Among 13 films with (110) faces that contain oxygen, we look for one whose surface energy equals 2.004 J/m² within 0.050 J/m². LAMMPS 22 Jul 2025 calculates the surface energy at the rigid-ion Morse level for one candidate at a time.

Earlier calculations supply the mean nearest-neighbour distance for every candidate. The table collects these values.

```
candidate      crystal structure    film  mean nearest-neighbour distance (Å)
Ca2Ge3O8(110)               C2/m   5.1 Å                               1.8147
TiO2(110)                 rutile  12.9 Å                               1.8967
Li2O(110)           antifluorite  11.5 Å                               1.9789
SiO2(110)                 rutile   9.0 Å                               1.7266
GeSnO4(110)               I4_1md   9.2 Å                               1.8405
ZrSiO4(110)             I4_1/amd   7.0 Å                               1.6952
ZrO2(110)                 P2_1/c   3.6 Å                               2.0658
MgZnO2(110)               P4/mmm   6.4 Å                               2.0927
Mg3ZnO4(110)              P4/mmm  10.7 Å                               2.0976
CaO(110)               rock salt   6.8 Å                               2.3370
BaSrO2(110)               P4/mmm   5.4 Å                               2.6012
Al2O3(110)                  C2/m   5.7 Å                               1.7287
NiO(110)               rock salt   7.3 Å                               2.0385
```

Within films with (110) faces that contain oxygen, a larger mean nearest-neighbour distance mostly means a lower surface energy, as earlier results show. This trend steers the selection.

We start with BaSrO2(110), which gives 0.553 J/m². That is too low, so the next candidate has a smaller mean nearest-neighbour distance: Li2O(110), at 1.9789 Å. It gives 0.928 J/m². Below target. Next comes ZrSiO4(110), with a smaller mean nearest-neighbour distance (1.6952 Å), and the result is 2.277 J/m². From the last two results, a linear estimate gives a mean nearest-neighbour distance of about 1.7526 Å. The closest candidate left is Al2O3(110) (1.7287 Å), which gives 2.596 J/m². The result for Al2O3(110) moves away from the target, against the rule of thumb, so mean nearest-neighbour distance is not the only factor. The search continues. To bring the value down, we pick a crystal with a larger mean nearest-neighbour distance, TiO2(110) at 1.8967 Å. It gives 1.651 J/m². The straight line through the two latest results hits the target near a mean nearest-neighbour distance of 1.8339 Å. GeSnO4(110), at 1.8405 Å, is the nearest remaining choice and returns 1.955 J/m². This crystal fits the target of 2.004 J/m², and the search stops here.